# Target shear modulus: a search among crystals that contain gallium

We are looking among 9 crystals that contain gallium for one with a shear modulus of 41 GPa, give or take 3 GPa. Candidates are calculated one by one with SevenNet-0 in SevenNet.

We already have the formation energy of every candidate from earlier calculations. The table sums it up.

| candidate | structure | formation energy (eV/atom) |
|---|---|---|
| LaGa2BiO6 | P4/mmm | -1.991 |
| GaInAsP | I2_12_12_1 | -0.295 |
| Ga2AuPb2 | Aea2 | -0.066 |
| AlGa2Cu3O6 | C2/m | -1.608 |
| YGaN2 | P-4m2 | -0.846 |
| AlGa3In2N6 | P1 | -0.463 |
| AlGaO3 | Imma | -2.348 |
| AlGaSbP | P3m1 | -0.304 |
| Al2Ga3Sb4As | Imm2 | -0.204 |

Earlier work on crystals that contain gallium gives a useful rule of thumb: higher formation energy, mostly lower shear modulus. That is what steers the next pick.

First up is Al2Ga3Sb4As, with a shear modulus of 18 GPa.

We fell short, so the next pick has a lower formation energy. That is YGaN2, with -0.846 eV/atom, giving 35 GPa.

The result is below target, so a lower formation energy is called for. AlGa2Cu3O6 has -1.608 eV/atom and comes out at 54 GPa.

Closing note on this search. The results so far, read together with the guiding rule, put the formation energy of the wanted crystal between -1.608 eV/atom and -0.846 eV/atom. Among the candidates not yet tried, none has a formation energy in that range. Nearest so far: 35 GPa, for YGaN2.